## Biaxial strain in the (10-10) plane and the mean nearest-neighbour distance of AlBN2 (P3m1)

The aim was to find the biaxial strain in the (10-10) plane at which the mean nearest-neighbour distance of AlBN2 (P3m1) reached 1.6273 Å, within 0.0020 Å. Each run was a PBEsol calculation in VASP 6.6.1. The calculations could be set up only at the following settings: -2.4, -1.2, 0, +1.2 and +2.4 %.

At −2.4 %, the first result was 1.6139 Å.

The value so far was too low. Since stretching a crystal usually moves its atoms apart, the next run used −1.2 %, which gave 1.6278 Å.

That value was close enough to 1.6273 Å, and the search stopped there, having taken two runs.